**Searching films with (11-20) faces for a wanted surface energy**

I want to find which of 9 films with (11-20) faces has a surface energy of 2.988 J/m², within 0.050 J/m². I calculate the surface energy for one candidate at a time with PET-OMat-S in UPET.

Earlier calculations give the following mean nearest-neighbour distances for the candidates:

| candidate | crystal structure | film | mean nearest-neighbour distance (Å) |
|---|---|---|---|
| In2SbP(11-20) | P3m1 | 6.6 Å | 2.636 |
| HfZnO3(11-20) | R3c | 10.6 Å | 1.978 |
| MoB2(11-20) | R-3m | 6.0 Å | 1.886 |
| LaYO3(11-20) | P3m1 | 3.8 Å | 2.173 |
| Co2NiSiGe(11-20) | P3m1 | 3.8 Å | 2.329 |
| MgCd2AsP(11-20) | P3m1 | 4.2 Å | 2.614 |
| GaBSb2(11-20) | P3m1 | 7.9 Å | 2.377 |
| YCuTe2(11-20) | P3m1 | 6.4 Å | 2.685 |
| GeSn2Te2Se(11-20) | P3m1 | 4.3 Å | 2.798 |

From what I have seen before for films with (11-20) faces, the surface energy tends to fall as the mean nearest-neighbour distance rises. I pick candidates on that basis. I started with Co2NiSiGe(11-20) and got 1.576 J/m². Below target. Next candidate: MoB2(11-20), mean nearest-neighbour distance 1.886 Å, which is smaller. It gives 2.970 J/m². That matches 2.988 J/m² within tolerance, so I have my crystal.